We seek, among 12 crystals that contain hafnium, a crystal whose density is 6.9 g/cm³ to within 0.3 g/cm³. Each candidate is calculated in turn using PBEsol in VASP. The mean atomic mass is already known for each candidate:

```
candidate      structure  mean atomic mass (u)
HfTaCN            Pmn2_1                    96
Hf2VO6             P-3m1                    56
HfTaSi4             P2/c                    79
ZrHfNb2W2           Pmma                   137
Ba4HfTi2SnO12       Amm2                    57
Zr2Hf2SeS7            Cm                    70
ZrHf2TaSi4          Pmmm                    93
Hf2CrN3             C2/m                    75
ZrHfTiPb3O9           Pm                    72
HfTi2SiS8           Pmma                    47
HfNbRuN3            P3m1                    69
HfTi2SiO8           Pmmm                    36
```

The choice is guided by a trend seen in earlier results for crystals that contain hafnium: a higher mean atomic mass mostly comes with a higher density. The first candidate is HfTaCN. Its density comes out as 13.9 g/cm³. This result is too high. A crystal with a lower mean atomic mass is tried next. That is HfTi2SiO8, with a mean atomic mass of 36 u. It gives 5.8 g/cm³. A linear estimate based on the last two runs points to a mean atomic mass of about 44 u. HfTi2SiS8, at 47 u, is the nearest remaining choice and gives 4.0 g/cm³. The result for HfTi2SiS8 moved away from the target, against the rule of thumb. The mean atomic mass is therefore not the only factor. The search continues. To raise the result, a candidate with a higher mean atomic mass was selected: ZrHfTiPb3O9, with 72 u. It gives 8.8 g/cm³. The line through the two most recent results reaches the target near a mean atomic mass of 62 u. We take Ba4HfTi2SnO12 (57 u) and obtain 6.9 g/cm³. This crystal is the one sought, and the search ends.